**A search among crystals of space group Cm that contain nitrogen for a given band gap**

Among 8 crystals of space group Cm that contain nitrogen, a crystal is sought whose band gap lies within 0.100 eV of 2.746 eV. The band gap is obtained candidate by candidate from rSCAN calculations in VASP 6.6.1. Before the present calculations, PBE had been used to relax the crystal structures.

Each candidate's mean atomic mass, known beforehand, is given in the following table.

| candidate | mean atomic mass (u) |
|---|---|
| ZrHfN2 | 74.43 |
| Sc2AlGaB2N6 | 24.36 |
| GaIn2BN4 | 45.78 |
| AlGa2P2N | 40.40 |
| Al3GaB2N6 | 21.36 |
| Sc3GaB2N6 | 25.85 |
| AlB2N3 | 15.10 |
| ScIn5N6 | 58.59 |

Among crystals of space group Cm that contain nitrogen, earlier results indicate that a higher mean atomic mass mostly goes with a smaller band gap. The selection of candidates is guided accordingly. The search started from AlGa2P2N, for which the calculated band gap is 0.700 eV. As the value is too low, the search moved to a lower mean atomic mass, taking AlB2N3 (15.10 u). The outcome was 3.700 eV. A straight line through the last two results places the target at a mean atomic mass of about 23.15 u. Of the remaining candidates, Sc2AlGaB2N6 comes nearest, at 24.36 u, and it gave 2.501 eV. From a linear estimate through the last two points, a mean atomic mass of about 22.47 u is expected to meet the target. Al3GaB2N6, with 21.36 u, lies closest, and it gave 3.576 eV. The search has concluded without a match. On the basis of the results so far and the rule that guided the search, the wanted crystal should have a mean atomic mass between 21.36 u and 24.36 u, but none of the untried candidates falls in that interval. The closest result was that of Sc2AlGaB2N6, at 2.501 eV.